# Matching a target longitudinal speed of sound within a set of crystals that contain indium

This page tracks a search through 9 crystals that contain indium for a longitudinal speed of sound of 8.596 km/s within 0.100 km/s, with each candidate calculated separately in the unnamed plane-wave code at the PBEsol level.

For guidance, the table below gives the known mean atomic mass of each candidate.

| candidate | structure | mean atomic mass (u) |
|---|---|---|
| Al3InSbAs3 | Cm | 67.79 |
| AlIn3SbAsP2 | Pmm2 | 78.76 |
| In2Pd | antifluorite | 112.02 |
| ScInN2 | Fd-3m | 46.95 |
| Al2InAs2P | I-4m2 | 58.27 |
| Y2Sc2InN5 | C2/m | 45.26 |
| AlGaIn2As4 | Cm | 78.25 |
| V2InN | P6_3/mmc | 57.68 |
| Sc4InN5 | C2/m | 36.47 |

Among crystals that contain indium, a higher mean atomic mass has mostly gone together with a lower longitudinal speed of sound in earlier results. We use this to choose the next candidate.

A first calculation for Y2Sc2InN5 gives a longitudinal speed of sound of 7.576 km/s. Below target. A candidate with a lower mean atomic mass is taken: Sc4InN5, mean atomic mass = 36.47 u, giving 8.614 km/s. That matches the target of 8.596 km/s closely enough, and this crystal is the one the search was after.